Among 9 crystals that contain niobium, the aim is one with a density of states near the Fermi level of 0.507 states/eV per atom, give or take 0.010 states/eV per atom. The density of states near the Fermi level is calculated with PBEsol in GPAW 26.7.0 for one candidate after another. Before these calculations, the crystal structures had been relaxed with r2SCAN. Each candidate comes with a known mean atomic mass, shown in the following table.

| candidate | structure | mean atomic mass (u) |
|---|---|---|
| Nb2CN | P4/mmm | 52.96 |
| HfNb3Al2C2 | P3m1 | 66.90 |
| NbTe | NiAs type | 110.25 |
| TaNb2AlW4 | P4/mmm | 141.14 |
| NbO2 | rutile | 41.63 |
| Sr2TiNbO6 | P4/mmm | 41.20 |
| HfNbC2 | P4/mmm | 73.85 |
| NbWO5 | I4mm | 50.96 |
| NbFePb2O6 | P4/mmm | 65.91 |

Among crystals that contain niobium, a higher mean atomic mass has mostly gone together with a higher density of states near the Fermi level in earlier results, and that pattern guides the search.

To begin, Sr2TiNbO6 is calculated. Its density of states near the Fermi level is 0.194 states/eV per atom. To bring the value up, a crystal with a higher mean atomic mass is chosen: NbTe, at 110.25 u. It gives 0.504 states/eV per atom. This is the crystal the search was looking for, found after two runs.